# Which biaxial strain in the (001) plane gives Mg2As2O7 (C2/m) the volume per atom we want

So for Mg2As2O7 (C2/m), we're looking for the biaxial strain in the (001) plane where the volume per atom comes out at 12.442 Å³, within 0.030 Å³. The runs are SevenNet-0, done in SevenNet. The choices are -2, -1, 0, +1 and +2 %. Those are the only settings we can run.

Let's begin at −2 %. We get 12.043 Å³. Right now we are too low. Here is the physics: stretching a crystal usually gives it more volume. That points to 0 %. The result is 12.304 Å³. The straight line through the last two results reaches the target near +1.1 %. So next is +1 %, the closest we have. That gives 12.437 Å³. That is within the tolerance. We stop here.